# Matching a target entropy at 298 K within crystals that contain zinc

Which of 15 crystals that contain zinc has an entropy at 298 K of 19 J/(K·mol of atoms) within 1 J/(K·mol of atoms)? The entropy at 298 K is calculated with PET-OMAD-S in UPET, one candidate at a time. Known values of mean atomic mass for the candidates are given below.

```
candidate	mean atomic mass (u)
SrZn2P2 (P-3m1)	56.1
ScZn (CsCl type)	55.2
Zn4Te3S (P-43m)	84.5
K4ZnAs2 (R-3m)	53.1
KZnF3 (cubic perovskite)	32.3
ZnCdO2 (P3m1)	52.4
Sr2ZnN2 (I4/mmm)	53.7
ZnCdSe2 (R3m)	83.9
ZnPt6Sn (Fm-3m)	169.3
CaZn2P2 (P-3m1)	46.6
MgZnO2 (Cm)	30.4
MgZnSe2 (P3m1)	61.9
ZnBeS2 (P-4m2)	34.6
Zn3CdSe4 (Cm)	78.1
Zn3HgTe4 (P-43m)	113.4
```

For crystals that contain zinc, earlier results indicate that the entropy at 298 K is mostly higher where the mean atomic mass is higher. This guides the choice.

Zn4Te3S comes first and gives 38 J/(K·mol of atoms). The value exceeds the target, so MgZnO2, with a lower mean atomic mass of 30.4 u, comes next and gives 19 J/(K·mol of atoms). This crystal matches the target of 19 J/(K·mol of atoms) within tolerance and is the one sought, found after two runs.